**Tuning the density of BeSe (zinc blende) through the share of Se replaced by Te**

For BeSe (zinc blende), the share of Se replaced by Te is varied until the density reaches 4.85 g/cm³ within 0.05 g/cm³, with each run calculated by GFN1-xTB in tblite. The choice is limited to 0, 16.7, 50, 83.3 and 100 %, because runs were possible only at these settings.

The first run, at 16.7 %, gives 4.49 g/cm³. The value is too low. Since a single run does not show the direction, a second run follows at 50 %, giving 4.84 g/cm³. The result lies close enough to 4.85 g/cm³ to count as a match, and the search stopped here.